The target was an elastic constant C12 of 117.83 GPa, within 1.00 GPa. The candidates were 8 crystals with the half-Heusler structure that contain palladium. I calculated one at a time, with PET-OMAD-S in UPET.

Here is the mean nearest-neighbour distance of each candidate from earlier calculations.

\begin{tabular}{lr}
\hline
candidate & mean nearest-neighbour distance (Å) \\
\hline
InAuPd & 2.703 \\
HfPdPb & 2.757 \\
TiPdGe & 2.547 \\
ZrPdSn & 2.730 \\
ZrPdGe & 2.638 \\
YPdBi & 2.870 \\
ZrPdSi & 2.611 \\
HfPdSn & 2.720 \\
\hline
\end{tabular}

Earlier results help here. For crystals with the half-Heusler structure that contain palladium, those with a larger mean nearest-neighbour distance mostly show a lower elastic constant C12. So the mean nearest-neighbour distance guides the search. The first candidate was ZrPdSi. Its elastic constant C12 came out at 111.19 GPa. Too low. Next was TiPdGe, with a smaller mean nearest-neighbour distance of 2.547 Å. The result was 118.43 GPa. That matches 117.83 GPa within the tolerance. This is the one. It took two runs.